Films with (0001) faces and their minimum direct gaps: finding a match

So here's the problem: of 9 films with (0001) faces, which one has a minimum direct gap of 0.44 eV, to within 0.10 eV? We'll compute the minimum direct gap one candidate at a time, with LDA in Quantum ESPRESSO 7.5.

Earlier calculations give us the mean nearest-neighbour distance for each candidate. They are collected here:

```
candidate	crystal structure	film	mean nearest-neighbour distance (Å)
Si3N4(0001)	P6_3/m	5.8 Å	1.6524
LiNbO3(0001)	R-3	13.9 Å	1.9109
CdSnO3(0001)	R-3	14.8 Å	2.0682
In2O3(0001)	R-3c	4.8 Å	2.0064
Al2O3(0001)	–	9 Å, Al at the surface	1.7847
K3P(0001)	P6_3/mmc	19.4 Å	3.2085
Ge3N4(0001)	P6_3/m	7.7 Å	1.7838
Al3InO6(0001)	–	9 Å, In at the surface	1.8229
Te(0001)	P3_121	6.0 Å	3.0087
```

For films with (0001) faces, the mean nearest-neighbour distance and the minimum direct gap have mostly moved in opposite directions in earlier results: a larger mean nearest-neighbour distance, a smaller minimum direct gap. That tells us where to look next.

For the first run we take CdSnO3(0001) and get 1.53 eV.

We're over the target, so the next candidate should have a larger mean nearest-neighbour distance. Te(0001) has 3.0087 Å, and it comes out at 1.04 eV.

The value is above the target, so we move to K3P(0001), with its larger mean nearest-neighbour distance of 3.2085 Å. It gives 0.46 eV.

This result falls within the tolerance, which makes this crystal the one being looked for.